This part of the data set looks for a crystal among 14 crystals that contain magnesium whose formation energy is −1.949 eV/atom, to within 0.100 eV/atom. Candidates are calculated one after the other with SevenNet-l3i5 in SevenNet. Earlier calculations give the volume per atom of each candidate, and these values are listed in the following table.

```
candidate    structure  volume per atom (Å³)
KNaMgF4           I4mm                 14.37
SrMg4Ti          P-6m2                 26.71
Mg3ZnGe4O12         C2                 11.38
Mg2Cu           P6_222                 18.10
Mg2Si2GeO8        C2/m                 10.83
Ca2Mg2OF6         Pmmn                 12.91
Mg4SiSnO8        F-43m                 10.74
Mg2SnPCl3       P4/mmm                 22.78
MgRuSn4         I4/mcm                 22.25
Mg2Cu3O5          C2/m                  9.96
MgZn4CdO6           Cm                 13.07
Mg2SiO4           Pbam                  9.08
LuMgScO4          I4mm                 11.52
MgZnSi2O6           R3                  9.19
```

For crystals that contain magnesium, earlier results show that the volume per atom and the formation energy mostly rise together, with a larger volume per atom usually meaning a higher formation energy. This pattern guided which candidates were tried. Calculating MgZnSi2O6 first yields a formation energy of −2.411 eV/atom. To bring the value up, the search turns to Mg3ZnGe4O12, which has a larger volume per atom of 11.38 Å³. Its result is −1.995 eV/atom. This crystal is therefore the one the search was looking for, found after two runs.